We seek the pressure at which Al3Tl3SbAs2P3 (P31m) has a lattice parameter c of 6.82 Å, to within 0.01 Å. The lattice parameter c is calculated with PET-MAD-S 1.6 using UPET. Consider only 0, 2, 4 and 8 GPa, since runs at any other setting are not possible here.

Start with 0 GPa. The result is 6.88 Å. The current result is too high. It is known that pressure usually shortens the lattice parameters. The search therefore moves to 2 GPa, which gives 6.82 Å. This meets the target of 6.82 Å within the tolerance. The search ends after two runs.